### Screening crystals that contain nickel for a given Debye temperature

Which of 12 crystals that contain nickel has a Debye temperature of 280.0 K, within 6.0 K? We compute the Debye temperature one candidate at a time with EAM in LAMMPS. Earlier calculations give the volume per atom of each candidate:

| candidate | structure | volume per atom (Å³) |
|---|---|---|
| Co2Ni3Cu | Cm | 11.180 |
| Ni5Pd2 | Immm | 12.208 |
| Ni3Ag2 | R-3m | 13.836 |
| Co3Ni2Pd3 | Pmm2 | 12.682 |
| CoNiPt2 | I4/mmm | 12.751 |
| NiCu2Ag | P4mm | 13.340 |
| Fe2NiPt | R-3m | 11.964 |
| Fe3Ni8Pt | Pmmm | 11.232 |
| Fe5Ni4Pt | Pmmm | 11.541 |
| AlNi | CsCl type | 11.357 |
| CoNi2Pd | I-4m2 | 12.109 |
| CoNi2Pd3 | Amm2 | 13.229 |

For crystals that contain nickel, earlier results mostly pair a larger volume per atom with a lower Debye temperature, and this guides the search.

1. For Co2Ni3Cu, the first candidate, the result is 418.8 K.
2. Too high. Next is CoNi2Pd3, with the larger volume per atom of 13.229 Å³, giving 302.2 K.
3. A straight line through the last two results puts the target at a volume per atom of about 13.619 Å³. Closest among those left is Ni3Ag2 (13.836 Å³), which gives 278.9 K.

The target, 280.0 K, is met within tolerance, so the search ends with this crystal after three runs.